The question addressed is which pressure gives InP (zinc blende) a lattice parameter a of 5.797 Å to within 0.004 Å. The answer comes from a series of PBEsol calculations in Quantum ESPRESSO. No runs can be made between the listed settings, which are 0, 1, 2 and 3 GPa.

A first calculation at 0 GPa yields 5.874 Å. It is known that pressure usually shortens the lattice parameters. With the value so far too high, the workflow continues on the side this indicates and calculates 2 GPa, which yields 5.819 Å. Drawing a straight line through the two most recent results puts the target near 2.8 GPa, so the next run uses the closest available setting, 3 GPa, and obtains 5.795 Å. This result lies within the tolerance around the target of 5.797 Å, so the search stops here after three runs.